Finding the right biaxial strain in the (001) plane for a target density of Ti5Se4 (I4/m)

We want to find the biaxial strain in the (001) plane at which Ti5Se4 (I4/m) has a density of 5.528 g/cm³, to within 0.010 g/cm³. The calculations use PBE in the unnamed code. Keep in mind that the runs are limited to -1.5, -0.75, 0, +0.75 and +1.5 %.

At 0 %, the first result is 5.587 g/cm³.

So far the result is too high. We know that stretching a crystal usually lowers its density. That points us to +1.5 %, and this run gives 5.475 g/cm³.

A linear estimate from the last two points puts the target near +0.79 %, so we run at +0.75 %, the closest setting, and get 5.530 g/cm³.

This lands close enough to 5.528 g/cm³, and we stop.